Among 11 crystals that contain iridium, one with a density of 6.7 g/cm³ within 0.4 g/cm³ is sought. Candidates are calculated one after another using PBEsol in GPAW. The candidates and their previously known mean atomic mass are as follows.

| candidate | mean atomic mass (u) |
|---|---|
| IrMoO5 (Amm2) | 52.6 |
| FeCoPdIr (Pmmm) | 103.4 |
| Cu5Ir3 (Cmm2) | 111.8 |
| PtIrSiGe (Pmn2_1) | 122.0 |
| Cu3Ir (Cmmm) | 95.7 |
| IrRu (P4/mmm) | 146.6 |
| CeIr2Si2 (I4/mmm) | 116.1 |
| Ti2MnIr (P4/mmm) | 85.7 |
| Al8CoNiIr2 (C222) | 59.8 |
| PtIr (R-3m) | 193.7 |
| HfIr (CsCl type) | 185.4 |

Earlier results for crystals that contain iridium show that those with a higher mean atomic mass mostly have a higher density. This trend guides the choice of candidates.

The initial calculation, for Ti2MnIr, yields 10.5 g/cm³.

Since the result is too high, IrMoO5 is chosen next for its lower mean atomic mass (52.6 u). Its calculation yields 6.8 g/cm³.

With its result inside the tolerance, this crystal is the one sought, and no further candidates are examined.